The objective is a volume per atom of 17.76 Å³ for Ba2In2O5 (Ima2), to within 0.08 Å³, by adjusting the share of Ba replaced by Sr. Each run is a PBE calculation in VASP. Calculations are available only at the following settings: 0, 25, 50, 75 and 100 %.

The starting point is 100 %. The result there is 16.15 Å³. With the first run at the limit of the range giving too low a value, the remaining settings all lie on one side of it. Of these, 75 % is taken next. The result is 16.55 Å³. The last step went in the right direction but not far enough. The next run, at 50 %, gives 16.99 Å³. Drawing a straight line through the two most recent results gives an estimate of about 6 %. At 0 %, the nearest setting available, the value is 17.74 Å³. This meets the tolerance, and the search is complete after four runs.

The runs described above are listed below in the order in which they were made.

<table>
<tr><th>share replaced (%)</th><th>volume per atom (Å³)</th></tr>
<tr><td>100</td><td>16.15</td></tr>
<tr><td>75</td><td>16.55</td></tr>
<tr><td>50</td><td>16.99</td></tr>
<tr><td>0</td><td>17.74</td></tr>
</table>